## Screening crystals that contain sulfur for a chosen value of effective hole mass

This entry records a search among 11 crystals that contain sulfur for an effective hole mass of 1.096 mₑ, within 0.060 mₑ. I run HSE06+D3(BJ) in VASP for one candidate at a time. The geometries come from an earlier relaxation with r2SCAN+D3(BJ).

From earlier calculations I already have the band gap for every candidate, listed below.

| candidate | structure | band gap (eV) |
|---|---|---|
| H2C4SN | P2_1/c | 3.77 |
| H16C11S2 | P-1 | 2.65 |
| W2TeS3 | C2/m | 1.16 |
| Si3GeS8 | I-42m | 2.40 |
| Hg4Se3S | Pm | 1.85 |
| SiGeS4 | I4_1/a | 2.26 |
| GeS2 | P4_2/nmc | 2.36 |
| HgH3CSO3 | C2/c | 4.33 |
| Cu2Bi2SeSO2 | P4mm | 1.33 |
| Hg4SeS3 | Pm | 2.15 |
| SiS2 | P4_2/nmc | 2.60 |

I rely on a trend seen in earlier results for crystals that contain sulfur: those with a larger band gap mostly have a larger effective hole mass.

Starting with Hg4SeS3, I obtain an effective hole mass of 0.722 mₑ.

Too low, so I move to a larger band gap and pick H16C11S2 (2.65 eV). The result is 2.052 mₑ.

Drawing a straight line through the two most recent results, the target corresponds to a band gap of roughly 2.29 eV. Of the candidates left, SiGeS4 (2.26 eV) is nearest, and its result is 0.915 mₑ.

Going by a straight line through the last two results, the target lies near a band gap of 2.32 eV. The closest remaining candidate is GeS2, at 2.36 eV, which gives 1.104 mₑ.

So this is the one, found after four runs.